Task: find the thickness of a film with (11-20) faces at which the mean nearest-neighbour distance of Zn3BeSeS3 (P3m1) reaches 2.2450 Å, within 0.0030 Å. Calculations with PET-OMat-S in UPET 0.3.1 answer this. The answer must come from runs at 3.7, 5.6, 7.5 and 9.4 Å, since these are the only settings that can be computed.

Run 1 is at 7.5 Å: 2.2318 Å. The result falls short of the target. A second run at 9.4 Å, to find the direction, gives 2.2467 Å. With this result inside the tolerance, the search ends. It took two runs.